Which of the crystals with the wurtzite structure has the wanted Young's modulus

The task is to find, among 13 crystals with the wurtzite structure, one with a Young's modulus of 434.58 GPa, to within 7.00 GPa. Each candidate is calculated separately with PET-OMat-S in UPET.

The table below lists the volume per atom of each candidate, taken from earlier calculations.

| candidate | volume per atom (Å³) |
|---|---|
| CdO | 17.076 |
| SiC | 10.503 |
| SnC | 16.387 |
| ZnSe | 23.648 |
| AlAs | 23.555 |
| HgS | 27.014 |
| SiSn | 28.000 |
| BeSe | 17.390 |
| HgTe | 37.023 |
| CdSe | 29.895 |
| MgTe | 34.522 |
| CuCl | 19.709 |
| LiCl | 20.892 |

Within crystals with the wurtzite structure, the Young's modulus has mostly been lower where the volume per atom is larger, according to earlier results. This rule, limited to crystals with the wurtzite structure, steers the choice of candidates.

1. The first calculation, for SnC, gives a Young's modulus of 217.37 GPa.
2. That is too low, so the next candidate has a smaller volume per atom: SiC, with 10.503 Å³. It gives 430.96 GPa.

That is within the tolerance of the target, and this crystal is the one we wanted.